# Search for the share of Se replaced by S that sets the lattice parameter a of Ga4TeSe3 (P3m1)

At what share of Se replaced by S does the lattice parameter a of Ga4TeSe3 (P3m1) reach 3.7277 Å, within 0.0070 Å? Calculations with PBE+D3(BJ) in the unnamed code are used to answer this. Calculations are available only at 0, 33.3, 50, 83.3 and 100 %.

A first calculation at 50 % gives 3.7915 Å.

This exceeds the target. A second run at 83.3 % is needed to find the direction, and it gives 3.7468 Å.

A straight line through the last two runs reaches the target at about 98 %. The nearest available setting is 100 %, which gives 3.7242 Å.

This meets the target of 3.7277 Å within the tolerance, and no further runs are needed.